**Finding the share of Ga replaced by Al that gives Ga2TeSeS (Cc) the wanted median optical transition energy**

Our goal here: a median optical transition energy of 5.520 eV for Ga2TeSeS (Cc), within 0.050 eV, by choosing the right share of Ga replaced by Al. All runs are done with MS-PBEl in VASP 6.6.1. Structure relaxation was done beforehand, using r2SCAN. The available settings are 0, 25, 50, 75 and 100 %. Nothing in between can be computed.

The first setting is 50 %, which gives 5.674 eV.
We are above the target and do not yet know which way to go, so we also run at 0 %. That gives 5.252 eV.
Fitting a straight line to the last two points gives about 32 %. The closest setting we can use is 25 %, with a result of 5.421 eV.
Between 25 % and 50 % there is no further setting to try, and neither of them lands within the tolerance of the target. Of the two, 25 % comes closest with 5.421 eV. If we draw a straight line between the results, 5.520 eV is reached at about 35 %.

The table below lists every run described above, in the order in which it was made.

| share replaced (%) | median optical transition energy (eV) |
|---|---|
| 50 | 5.674 |
| 0 | 5.252 |
| 25 | 5.421 |